**Minimum optical phonon frequency across crystals of space group Pmm2 and the search for a target value**

The question here is which of 10 crystals of space group Pmm2 has a minimum optical phonon frequency of 60.4 cm⁻¹, within 2.0 cm⁻¹. The minimum optical phonon frequency is calculated with PET-OMat-S in UPET, one candidate at a time.

For reference, these are the bulk moduli of the candidates, known from earlier calculations:

| candidate | bulk modulus (GPa) |
|---|---|
| TaWSiC | 224.14 |
| Mn3NiPdPt | 117.19 |
| Fe2Ni2PdPt3 | 139.53 |
| Cu2AgRh | 138.15 |
| Mg2Cd2Te3S | 37.32 |
| MoGeSnC | 89.64 |
| TiNbAl2Ru4 | 183.80 |
| FeCoNi3Pt3 | 143.27 |
| CaMgAsBr | 23.39 |
| NbVCN | 306.29 |

Among crystals of space group Pmm2, a higher bulk modulus has mostly gone with a higher minimum optical phonon frequency in earlier results. That helped decide which candidate to try. The first candidate was Mn3NiPdPt, with a minimum optical phonon frequency of 84.0 cm⁻¹. Since the result is above the target, I moved to a lower bulk modulus and took MoGeSnC (89.64 GPa), which gave 59.6 cm⁻¹. That matches the target of 60.4 cm⁻¹ within the tolerance, so this is the crystal I was looking for. It took two runs to find it.